Calculations with PET-OMat-S+D3(BJ) in UPET 0.3.1 are used to establish the biaxial strain in the (0001) plane that gives WSe2 (P6_3/mmc) a volume per atom of 21.10 Å³, to within 0.06 Å³. Calculations are available only at the settings 0, +1.2, +2.4 and +3.6 %.

A first calculation is made at 0 %, with the result 19.99 Å³. So far the value is too low. It is known that stretching a crystal usually gives it more volume, and the search is therefore moved to +2.4 %, where 20.72 Å³ results. On a straight line through the last two results the target lies near +3.6 %. This is approximated by +3.6 %, which gives 21.10 Å³. With 21.10 Å³ at +3.6 %, the result lies within the tolerance, and the search ends after three runs.